Finding a crystal with a set shear modulus among crystals that contain gallium

Among 13 crystals that contain gallium, I am looking for one with a shear modulus of 23.0 GPa, within 3.0 GPa. I calculate the shear modulus one candidate at a time with PET-OMAD-S in UPET.

The table below gives the formation energy of each candidate, as known from earlier calculations.

```
candidate           formation energy (eV/atom)
YAl2Ga3N6 (Cm)                          -0.982
GaIn4SbAs4 (I-4m2)                      -0.170
Sc2AlGaN4 (C2/m)                        -1.389
Ga2InP3 (I-4m2)                         -0.318
Al2Ga3InN6 (Cm)                         -0.772
GaIn2N3 (P3m1)                          -0.145
GaBAs2 (P3m1)                            0.036
ScAl4GaN6 (P3m1)                        -1.347
GaAs (NiAs type)                        -0.024
ScGaIn2N4 (R-3m)                        -0.443
Ga8SbP5N2 (R3m)                         -0.201
Ga2In2Sb3P (Cmm2)                       -0.103
Al2Ga2SbP3 (P3m1)                       -0.322
```

Among crystals that contain gallium, earlier results show that a higher formation energy mostly goes with a lower shear modulus. I let this guide which candidate to try.

The first candidate is Al2Ga2SbP3, with a shear modulus of 33.9 GPa. Above target, so the next candidate is GaIn4SbAs4, with a higher formation energy of -0.170 eV/atom. It gives 24.0 GPa. I therefore ended the search here, since this is the crystal I set out to find.